Matching a wanted band gap among crystals that contain iodine

Candidate by candidate, PBE+D3(BJ) calculations in VASP test 14 crystals that contain iodine for a band gap within 0.06 eV of 0.62 eV.

The following table collects the formation energy of each candidate, as known from earlier calculations.

```
candidate,structure,formation energy (eV/atom)
TaSbI,P3m1,-0.02
AlCuI4,C2/m,-0.66
TaMoAs2I2,Cm,-0.18
Cd2Hg2I5Cl3,Pmm2,-0.77
AgBiPI,R3m,-0.13
TiPbI6,R3,-0.99
SbI3ClF7,P1,-1.55
Y2HSe2I,Pmm2,-1.59
Be2SbI,P3m1,0.11
CdB2I8,P-3m1,-0.28
Hg2AsI,R3m,-0.12
Zn2PI,R3m,-0.35
Rb2CdI3Cl,Immm,-1.44
InAuI4,R-3m,-0.45
```

In earlier results for crystals that contain iodine, candidates whose formation energy is higher mostly have a band gap that is smaller. This guides which one the search tries. For Rb2CdI3Cl, the first candidate, the calculation returns 1.86 eV. Too high. We turn to Zn2PI, whose formation energy is higher at -0.35 eV/atom, and obtain 0.86 eV. On a straight line, the target sits at a formation energy around -0.09 eV/atom. We pick Hg2AsI, whose formation energy of -0.12 eV/atom comes closest, and obtain 0.00 eV. A straight line through the last two results puts the target at a formation energy of about -0.29 eV/atom. Of the remaining candidates, CdB2I8 comes nearest with -0.28 eV/atom, and it gives 0.62 eV. That matches the target of 0.62 eV, and the search ends after four runs.